The aim is to find, by calculation with PBE in GPAW, the biaxial strain in the (001) plane for which the mean nearest-neighbour distance of TiSiO4 (Cmmm) equals 1.8266 Å within 0.0020 Å. Calculations are available at -2, -1, 0, +1 and +2 % and at no other settings.

At 0 %, the starting point, the result is 1.8455 Å.

So far the result is too high. It is known that stretching a crystal usually moves its atoms apart, and this points the search toward -2 %. The value there is 1.8268 Å. With this result inside the tolerance, the search stops here, having taken two runs.